## Search among films that contain titanium for a given ionisation energy

Among 11 films that contain titanium, we look for one with an ionisation energy of 6.675 eV, to within 0.100 eV. Candidates are calculated one after another with PBE in GPAW. Earlier calculations give the mean nearest-neighbour distance for each candidate, as listed below.

| candidate | crystal structure | film | mean nearest-neighbour distance (Å) |
|---|---|---|---|
| Sr2ZrTiO6(100) | I4/m | 11.4 Å | 2.06 |
| LaTi2TaO8(100) | I-4m2 | 10.6 Å | 1.88 |
| TiVO4(010) | Cmmm | 6.6 Å | 1.85 |
| Rb2TiCl6(111) | Fm-3m | 5.9 Å | 2.60 |
| KTiS2(11-20) | R-3m | 3.7 Å | 2.60 |
| TiSnAs2Te2(100) | Imm2 | 3.6 Å | 2.59 |
| TiBrCl(100) | P4/nmm | 11.5 Å | 2.61 |
| HfTi2Si3C6(010) | Cm | 4.8 Å | 1.90 |
| Ti2SiTe6(010) | C2/m | 3.6 Å | 2.59 |
| TiSiO4(010) | Pmn2_1 | 9.0 Å | 1.81 |
| Ti5Te4(001) | I4/m | 3.7 Å | 2.63 |

Within films that contain titanium, earlier results show that candidates with a larger mean nearest-neighbour distance mostly have a lower ionisation energy. The next candidate is chosen accordingly.

For Ti2SiTe6(010), the first candidate, the calculated ionisation energy is 5.213 eV.

Since the value is below the target, we move to a smaller mean nearest-neighbour distance and take Sr2ZrTiO6(100), whose mean nearest-neighbour distance is 2.06 Å. The result is 6.032 eV.

Too low, so a smaller mean nearest-neighbour distance is chosen: LaTi2TaO8(100), at 1.88 Å. Result: 6.705 eV.

With 6.705 eV, LaTi2TaO8(100) fulfils the condition after three runs.